The 14 crystals that contain oxygen considered here are calculated one at a time with LDA in VASP 6.6.1, until one gives a band gap of 3.7 eV within 0.1 eV.

The following table gives, for each candidate, the formation energy as found in earlier calculations.

| candidate | structure | formation energy (eV/atom) |
|---|---|---|
| BaCaZr2O6 | Pmm2 | -3.64 |
| Zn5CdS2O4 | P3m1 | -1.24 |
| LaLuAl2O6 | I-42m | -3.72 |
| AlInCu2O4 | P2/m | -1.85 |
| Na2SeO4 | Fddd | -1.62 |
| LaScNb2O8 | C2 | -3.48 |
| CaSnO3 | Pnma | -2.68 |
| LuAuO2 | P6_3/mmc | -2.48 |
| TiMn2AuO4 | Pmmm | -1.49 |
| TiNbVMoO8 | Cm | -2.80 |
| Ba3NaSbO6 | R-3c | -2.64 |
| Ta2O5 | I4/mmm | -2.99 |
| GeFe2O4 | spinel | -1.49 |
| AlGaO3 | R32 | -2.86 |

The choice is guided by earlier results for crystals that contain oxygen, in which a higher formation energy is mostly accompanied by a smaller band gap.

Starting with CaSnO3, one obtains 2.8 eV.

The result falls short of the target. The next candidate is therefore Ta2O5, whose formation energy is lower at -2.99 eV/atom, and it yields 1.5 eV.

Contrary to the rule of thumb, Ta2O5 lies further from the target, which shows that the formation energy is not all that counts. With the result below the target, LaLuAl2O6 follows, having a formation energy of -3.72 eV/atom, which is lower. Its result is 3.7 eV.

The result falls within the tolerance of the target, so this is the crystal being sought.